At which biaxial strain in its plane does the maximum zone-centre phonon frequency without LO shift of CaH2O2 (single layer) reach 3777 cm⁻¹, within 2 cm⁻¹? This is answered here by calculations with PBE in VASP. The runs were limited to -3, -1.5, 0, +1.5 and +3 %, and any answer has to be chosen from among these settings.

The search starts at 0 %, and the value there is 3796 cm⁻¹.

The value is above the target. One run alone does not show the direction, so we try +3 % next and obtain 3778 cm⁻¹. The value is within the tolerance, which completes the search after two runs.